We sought the biaxial strain in the (001) plane at which the volume per atom of SrHf7 (Pmm2) reaches 23.37 Å³, within 0.03 Å³, using PBEsol calculations in VASP 6.6.1. No setting other than 0, +0.75, +1.5 and +2.25 % is accessible to the calculations.

At 0 %, the first calculation gave 22.95 Å³.

So far the result is too low. It is known that stretching a crystal usually gives it more volume. The search therefore moves to +0.75 %. There the value is 23.17 Å³.

The last two runs define a straight line that meets the target at roughly +1.43 %. The nearest setting we could use was +1.5 %, and it gave 23.39 Å³.

This meets the tolerance. In total, the search required three runs.

All runs are collected in the following table in chronological order.

\begin{tabular}{lr}
\hline
strain (\%) & volume per atom (Å³) \\
\hline
0 & 22.95 \\
0.75 & 23.17 \\
1.5 & 23.39 \\
\hline
\end{tabular}